Selecting one of the crystals of space group Amm2 by its longitudinal speed of sound

The search covers 11 crystals of space group Amm2. Target: a longitudinal speed of sound of 7.32 km/s, within 0.10 km/s. Each run is one r2SCAN calculation in the unnamed code for one candidate. Earlier calculations give the volume per atom of each candidate:

| candidate | volume per atom (Å³) |
|---|---|
| Ta5Nb3N8 | 10.62 |
| In4As3P | 27.78 |
| ZnCd3SeS3 | 24.67 |
| WMoO6 | 14.10 |
| Mg2ZnCdO4 | 13.43 |
| Ta5V3N8 | 9.89 |
| Ga4SbAsP2 | 22.89 |
| In4SbAsP2 | 28.69 |
| MgTa2O6 | 17.02 |
| ScVPb2O6 | 13.72 |
| Sr2ZrTiO6 | 13.31 |

For crystals of space group Amm2, a larger volume per atom mostly means a lower longitudinal speed of sound. We use this to choose the next candidate.

For Mg2ZnCdO4, the first candidate, the longitudinal speed of sound is 5.86 km/s.

This is too low. So the next crystal should have a smaller volume per atom. We take Ta5V3N8, with volume per atom 9.89 Å³. It gives 7.28 km/s.

This is the crystal we wanted. It took two runs.